**The volume per atom of NbAl10W (P312) as a function of the strain along [0001] under uniaxial stress**

To find the strain along [0001] under uniaxial stress for which the volume per atom of NbAl10W (P312) equals 15.336 Å³ within 0.010 Å³, we run a series of PBEsol calculations in VASP. Runs are only possible at the following settings: -3, -2, -1 and 0 %.

A first calculation at 0 % yields 15.566 Å³.

It is well established that stretching a crystal usually gives it more volume. With the current value too high, the sensible next choice is -2 %, and it yields 15.407 Å³.

From a linear estimate based on the last two runs, the target lies at about -2.9 %. Running at -3 %, the nearest available setting, yields 15.336 Å³.

With the result inside the tolerance around the target of 15.336 Å³, the search is complete.